### The hunt through crystals that contain boron for a given formation energy

The search covers 13 crystals that contain boron, looking for one with a formation energy of -1.09 eV/atom, within 0.09 eV/atom. Each candidate is calculated separately with rev-vdW-DF2 in VASP. The mean atomic masses of all candidates are known from the start:

```
candidate         mean atomic mass (u)
AlBN2 (Cm)                       16.45
Al3B5N8 (Imm2)                   15.44
GaBSb2N4 (Pmm2)                  47.51
InAuB2C2 (P-3m1)                 59.57
GaB2N3 (Cmcm)                    22.23
B2CS (P3m1)                      16.42
Ga2InBN4 (P-6m2)                 40.14
B2PN (P-3m1)                     16.65
ScB3N4 (P-6m2)                   16.68
AuBS2 (Pmc2_1)                   67.97
GaInBN3 (P3m1)                   39.56
In2B2PN3 (P-6m2)                 40.53
AlB3N4 (Pm)                      14.43
```

The search is guided by earlier results for crystals that contain boron, in which a higher mean atomic mass usually came with a higher formation energy.

Calculated first, GaInBN3 yields a formation energy of 0.40 eV/atom.

The result is too high. Aiming lower, we pick a candidate with a lower mean atomic mass, namely AlB3N4 with 14.43 u, and obtain -1.10 eV/atom.

This is the crystal the search was looking for, found after two runs.